The runs below search 12 films with (110) faces that contain selenium for one with an ionisation energy of 5.83 eV, within 0.07 eV. Candidates are taken in turn, and each is calculated with HSE06 in VASP 6.6.1. Structural relaxation was done in a separate, earlier step with PBEsol, and the values here were computed on the resulting structures. The table below shows the band gap of every candidate, as known from earlier calculations.

```
candidate       crystal structure                    film  band gap (eV)
Pb2SeS(110)                P4/mmm                   9.0 Å            1.2
InCuSe2(110)                I-42d                   8.2 Å            1.6
Hg2TeSe(110)               Pmc2_1                   7.7 Å            1.3
PbSe(110)               rock salt                   8.6 Å            1.6
Pb4Se3S(110)               P4/mmm                   6.0 Å            1.9
Zn2TeSe(110)                    –  8 Å, Te at the surface            2.6
BeSe(110)             zinc blende                   7.3 Å            3.5
Zn2SeS(110)                     –   8 Å, S at the surface            3.1
Hg2SeS(110)                     –   9 Å, S at the surface            1.3
ZnSe(110)                       –  8 Å, Se at the surface            3.0
Sb4Te3Se3(110)                P-1                   7.0 Å            1.2
GaCuSe2(110)                I-42d                   7.9 Å            2.1
```

For films with (110) faces that contain selenium, earlier results show that the band gap and the ionisation energy mostly rise together, with a larger band gap usually meaning a higher ionisation energy. This pattern guided which candidates were tried. For Zn2SeS(110), the first crystal tried, the result is 6.47 eV. Being above the target, this calls for a smaller band gap. The next candidate is therefore GaCuSe2(110), whose band gap of 2.1 eV leads to 5.84 eV. This crystal is the one that was looked for, and the search stopped here.